Finding a crystal with a chosen effective hole mass among crystals of space group Pm

Out of 11 crystals of space group Pm, the goal is one with an effective hole mass of 1.90 mₑ, within 0.08 mₑ. Candidates are calculated one after another with PBEsol in CP2K 2026.2. The crystal structures were relaxed beforehand with r2SCAN, not with the method used for these values. From earlier calculations we already know the minimum direct gap of each candidate:

```
candidate,minimum direct gap (eV)
ZnPb3SeS3,1.5
TaNbV2O10,1.9
WPbO5,1.4
AlGa2In3P6,1.0
NaCuH2S2,1.4
ZnCd3SeS3,1.0
La2Lu2N3F3,1.9
ZrHfTi2O8,3.4
NaAgH2S2,1.5
ZnAl2SnN4,0.9
ZrHfGe2O8,4.0
```

Earlier results for crystals of space group Pm show that those with a larger minimum direct gap mostly have a larger effective hole mass. That is a useful guide when choosing the next candidate.

The calculation for ZrHfGe2O8, the first candidate, gives 2.35 mₑ.

We are above the target, so I chose ZrHfTi2O8, which has a smaller minimum direct gap (3.4 eV). The calculation gives 1.85 mₑ.

With 1.85 mₑ, ZrHfTi2O8 is close enough to 1.90 mₑ. The search needed two runs.